**Search among crystals of space group Cm for a crystal with the wanted minimum direct gap**

We search 12 crystals of space group Cm for a minimum direct gap of 1.013 eV, within 0.200 eV, running mBJ in VASP 6.6.1 on a single candidate at each step. Before these calculations, we relax all crystal structures with PBE.

We already know the mean atomic mass of each candidate. The values follow.

| candidate | mean atomic mass (u) |
|---|---|
| Ge2Sb2Se5 | 87.07 |
| Sc3AlO6 | 25.78 |
| Ga4SbAsP2 | 67.19 |
| ZrSiN2O | 32.66 |
| ScInO3 | 41.55 |
| AlGa3O6 | 33.21 |
| GeSnTeS | 87.75 |
| TiSiN2O | 23.99 |
| Ga5Sb2As2P | 77.30 |
| HfSiN2O | 50.12 |
| Al4SbAsP2 | 45.82 |
| TaNbSe5 | 95.53 |

The choice follows a trend in earlier results for crystals of space group Cm: where the mean atomic mass is higher, the minimum direct gap is mostly smaller.

1. For the first candidate, Ga5Sb2As2P, the calculation yields a minimum direct gap of 0.780 eV.
2. Since the value is too low, the next choice is Ga4SbAsP2, with a lower mean atomic mass of 67.19 u. The calculation returns 0.897 eV.

That identifies the crystal in question, which ends the search after two runs.